The aim is to find the strain along [111] under uniaxial stress that brings the volume per atom of MgSe (rock salt) to 19.50 Å³, within a tolerance of 0.02 Å³. The calculations are carried out with PBEsol+D3 in GPAW. Only the settings -3, -2, -1 and 0 % were available for the calculations.

The first run, at 0 %, gave 19.80 Å³.

It is known that stretching a crystal usually gives it more volume. As the present value is too high, the search moved to -1 %, which gave 19.70 Å³.

According to a linear estimate based on the last two runs, the target lies at about -3.0 %. The nearest possible setting is -3 %, and it gave 19.50 Å³.

The result agrees with the target of 19.50 Å³ within the tolerance, so no further runs are needed. The search took three runs.